The mean nearest-neighbour distance of SiGeSn2 (P-4m2) as the strain along [110] under uniaxial stress is varied

We want to know the strain along [110] under uniaxial stress for which the mean nearest-neighbour distance of SiGeSn2 (P-4m2) comes to 2.6670 Å within 0.0004 Å. Calculations with LAK, carried out in VASP, will tell us. The set of possible settings is fixed: runs can be made at -1, -0.5, 0, +0.5 and +1 %, but not at any other value.

As a starting point we take -1 %, and the result is 2.6610 Å. Our current result is too low, and we know that stretching a crystal usually moves its atoms apart. This tells us which side of the range to search, and the next run, with 0 %, gives 2.6649 Å.

Fitting a straight line through the last two runs, we expect the target at about +0.54 %, so the next run is at +0.5 %, the nearest possible setting. It gives 2.6670 Å. This lies within the tolerance of the target, so the search ends here.